## Search over share of Cd replaced by Mg for a target lattice parameter a in Cd4HgSe4S (R3m)

For Cd4HgSe4S (R3m) we set out to find the share of Cd replaced by Mg at which its lattice parameter a reaches 7.3375 Å, within 0.0070 Å, by calculation with PBEsol in VASP. The calculations could only be carried out at 0, 37.5, 50, 75 and 100 %, so the answer has to be read from these settings.

Our starting point was 100 %, where the calculation gave 7.2607 Å. After the first run, made at an extreme of the range, came out too low, the direction of the search was fixed, and the following run at 75 % produced 7.2912 Å. From a linear estimate based on the last two runs we expected the target at about 37 %, so we ran at 37.5 %, the closest setting available, and obtained 7.3382 Å. Since this is within the tolerance, the search was complete.